Target: a band gap of 0.93 eV ± 0.05 eV for Sn (diamond). The setting varied is thickness of a hydrogen-capped film with (001) faces, and each run is a PBEsol+D3 calculation in GPAW. Before these calculations, all geometries had been optimised using PBEsol. The available settings are limited to 4.9, 6.5, 8.2 and 9.8 Å.

The first run, at 6.5 Å, gives 1.18 eV. The value is above the target. With only one point the direction is unclear, so 8.2 Å is tried next, giving 0.95 eV. The value is accepted, being within the tolerance, and the search ends.